# Worked problem: a target effective electron mass among crystals of 5 elements

Sought is a crystal among 11 crystals of 5 elements whose effective electron mass lies within 0.02 mₑ of 0.39 mₑ. Calculations use PBEsol in GPAW 26.7.0, one candidate after another. For each candidate, earlier calculations provide the band gap:

```
candidate,structure,band gap (eV)
Zn4Be2TeSe3S2,Cm,1.372
Ti4PdPt3Si3Sn,R3m,0.828
Mg2Cd2HgSe4S,Pm,0.490
BaSrZrSnO6,F-43m,4.240
Zn3CdSi2Ge2O12,P1,2.428
Cs2SnPbBr3Cl3,Pmmm,0.801
Na8Tl2Br2Cl7F,Pm,3.066
MgCdSi2As2P2,C2,1.242
BaSrHfTiO6,I-4,2.541
Ge2Pb4TeSe4S,Amm2,0.473
RbK2Ta3B2O12,Amm2,2.655
```

Earlier results for crystals of 5 elements show that those with a larger band gap mostly have a larger effective electron mass. This guides the choice of the next candidate. The first candidate is MgCdSi2As2P2, with an effective electron mass of 0.45 mₑ. Above the target: a smaller band gap is needed, and Ti4PdPt3Si3Sn, at 0.828 eV, gives 0.58 mₑ. The result for Ti4PdPt3Si3Sn moved away from the target, against the rule of thumb, so band gap is not all that counts. The search continues. To bring the value down, Ge2Pb4TeSe4S is taken next, since its band gap is smaller (0.473 eV). The result is 0.39 mₑ. This is the crystal that was looked for, so the search ends here.